The aim is to find the biaxial strain in the (001) plane at which the density of SiGe (Cm) reaches 3.84 g/cm³, to within 0.01 g/cm³. This is determined from calculations with PBE in GPAW. Calculations are available only at -1.6, -0.8, 0, +0.8 and +1.6 %.

The initial calculation, at 0 %, returns 3.79 g/cm³. At this stage the result is too low. It is known that stretching a crystal usually lowers its density, so the search moved to -1.6 %, which gave 3.89 g/cm³. A straight line through the last two runs reaches the target at about -0.80 %. The nearest available setting is -0.8 %, which gives 3.84 g/cm³. This meets the target within the tolerance, so the search is complete after three runs.

All runs described above are listed below in the order in which they were carried out.

```
strain (%)  density (g/cm³)
0                      3.79
-1.6                   3.89
-0.8                   3.84
```